The task is to find which of 15 crystals that contain aluminium has a density of 5.4 g/cm³, to within 0.3 g/cm³. Calculations with PET-OMat-S in UPET 0.3.1 give the density of one candidate at a time.

The table below lists the mean atomic mass of each candidate, which is already known.

| candidate | mean atomic mass (u) |
|---|---|
| Al3CoNiRh (Immm) | 50 |
| AlNi2W (Heusler) | 82 |
| Al3BN4 (P-43m) | 18 |
| Al2Se3 (R-3c) | 58 |
| Hf4Al2CN (P-3m1) | 99 |
| Al2AsP (Pm) | 40 |
| SrAl3Ga (Cmmm) | 48 |
| YAl2GaN4 (P3m1) | 34 |
| InAlN2 (P2/m) | 42 |
| Ti2Al6CuPt3 (Cmmm) | 76 |
| AlGa4P3N2 (R3m) | 43 |
| AlIn3As4 (Cc) | 84 |
| HfAl3 (I4/mmm) | 65 |
| Al4AsP3 (P3m1) | 34 |
| Al2HgS4 (I-4) | 55 |

The search draws on a trend among crystals that contain aluminium: in earlier results, those with a higher mean atomic mass mostly show a higher density.

1. We begin with Hf4Al2CN and obtain 10.1 g/cm³.
2. To bring the result down, the next candidate is Al2Se3, whose mean atomic mass of 58 u is lower. It gives 4.6 g/cm³.
3. A straight line through the last two results puts the target at a mean atomic mass of about 64 u. Of the candidates left, HfAl3 comes nearest with 65 u, and it gives 6.3 g/cm³.

After three runs, the search ends without a match. The results so far and the guiding rule place the wanted crystal at a mean atomic mass between 58 u and 65 u, yet none of the untried candidates falls in that range. The closest result belongs to Al2Se3, at 4.6 g/cm³.